**Finding the biaxial strain in the (001) plane at which Hf2NiPtSi4 (Pm) has the volume per atom we want**

Take Hf2NiPtSi4 (Pm). We change its biaxial strain in the (001) plane until the volume per atom is 15.145 Å³, within 0.020 Å³. The calculations are PET-OMat-S, done in UPET. Nothing between the listed points is computed. The available settings are -1.5, -0.75, 0, +0.75 and +1.5 %.

The search begins at 0 %, which gives 15.030 Å³.
The value came out too low. What we know is that stretching a crystal usually gives it more volume. So +1.5 % is the sensible next step. It gives 15.240 Å³.
Use the last two points for a linear estimate. That gives about +0.82 %. The available setting nearest to it is +0.75 %, with 15.135 Å³.
This is close enough to 15.145 Å³. We are done, after three runs.

Here are all the runs from above, in the order they were made.

| strain (%) | volume per atom (Å³) |
|---|---|
| 0 | 15.030 |
| 1.5 | 15.240 |
| 0.75 | 15.135 |